The question in this part is which of 11 crystals that contain copper has a mean nearest-neighbour distance of 2.49 Å, within 0.01 Å, where the mean nearest-neighbour distance is calculated for one candidate at a time with PET-OMat-S in UPET. For each candidate, the mean atomic mass is already known, as shown in the table below.

| candidate | structure | mean atomic mass (u) |
|---|---|---|
| Al8CoCu2Rh | P422 | 42.1 |
| ScMn2CuS4 | P4/mmm | 43.3 |
| Cu5Ru2 | R-3m | 74.3 |
| Al4Ni3Cu2Ru | P3m1 | 51.2 |
| NiCu2AuSn2 | I4mm | 103.4 |
| CuAgAu3Sn3 | P3m1 | 139.8 |
| AlCu2Pt | R3m | 87.3 |
| Al2CuAg | Heusler | 56.3 |
| TiAlInCu | P4mm | 63.3 |
| CdCuO2 | P3m1 | 52.0 |
| NiCu4Ag2 | I4mm | 75.5 |

The choice of candidates was guided by earlier results for crystals that contain copper, which show that those with a higher mean atomic mass mostly have a larger mean nearest-neighbour distance as well.

The first candidate is Al2CuAg, whose mean nearest-neighbour distance comes out as 2.69 Å. This is too high, so the next candidate should have a lower mean atomic mass: Al8CoCu2Rh, with a mean atomic mass of 42.1 u, which gives 2.50 Å. That is within the tolerance, which identifies this crystal as the one being searched for.